At what biaxial strain in the (110) plane is the volume per atom of Sr2NbFeO6 (P4/mmm) equal to 13.59 Å³, within 0.05 Å³? We settle this with MACE-MPA-0 calculations in MACE. Calculations can be done at 0, +1.5, +3 and +4.5 % and at no other settings.

A first run at 0 % comes out at 13.22 Å³. The current value is too low. From physics, stretching a crystal usually gives it more volume, so the search moves on to +1.5 %. The result is 13.47 Å³. The direction was right, but we are not there yet. At +4.5 %, further on, we get 13.99 Å³. The runs at +1.5 % and +4.5 % fall on either side of the target. A run at +3 %, in between, gives 13.72 Å³. The target of 13.59 Å³ lies between the results for +1.5 % and +3 %, but neither is within the tolerance. The closest is +1.5 %, with 13.47 Å³. A straight line between the two results would reach the target at about +2.2 %.